### Finding the share of As replaced by P at which ZnInAsTe (R3m) reaches a target mean nearest-neighbour distance

The mean nearest-neighbour distance of ZnInAsTe (R3m) should come to 2.545 Å, within 0.004 Å. Calculations in MACE 0.3.16 with MACE-MPA-0+D3(BJ) show at which share of As replaced by P this happens. Runs are possible only at 0, 33.3, 66.7 and 100 %.

The first try uses 66.7 % and yields 2.485 Å.
The value lies below the target, and a single point gives no direction. We therefore try 100 % and get 2.471 Å.
The last step went the wrong way, so the next run lies on the other side, at 33.3 %. It gives 2.503 Å.
The step moves toward the target but stops short, so we go further, to 0 %, and obtain 2.548 Å.
The result is close enough to the target of 2.545 Å. The search stops here.
By interpolation between the runs, exactly 2.545 Å would lie near 2.2 %.